Among 16 crystals that contain gallium, one with a Debye temperature of 231 K, within 10 K, is sought. The Debye temperature is calculated for one candidate after another with PBEsol in GPAW. The table below lists the mean nearest-neighbour distance of the candidates as known from earlier calculations.

```
candidate,structure,mean nearest-neighbour distance (Å)
Ga2CdGeAs4,I-42m,2.47
Ga2Te5,I4/m,2.70
GaAlP2,P-4m2,2.37
GaP,wurtzite,2.37
GaInCdTe4,I-4,2.69
Li2Ga2TeSe3,Fmm2,2.48
GaIn3Sb2As2,Cm,2.60
GaIn3Sb4,Pmm2,2.73
Ga2InSbAs2,I-4m2,2.55
Al3GaOs2,C2,2.58
GaIn3As4,Pmm2,2.55
AlGaCu,half-Heusler,2.48
GaP,zinc blende,2.38
Li4Ga4SiGe3,P-43m,2.57
Ti3GaC2,P6_3/mmc,2.21
Ga4InAs5,I-4,2.48
```

The choice is guided by earlier results for crystals that contain gallium, in which those with a larger mean nearest-neighbour distance mostly have a lower Debye temperature.

Ti3GaC2 is calculated first and yields 715 K. The result exceeds the target, and a candidate with a larger mean nearest-neighbour distance is therefore chosen, namely GaInCdTe4 (2.69 Å). It yields 175 K. A mean nearest-neighbour distance of about 2.64 Å is estimated for the target by a straight line through the last two points. GaIn3Sb2As2, with 2.60 Å, comes nearest and yields 227 K. The target value of 231 K is reached with this crystal, after three runs in total.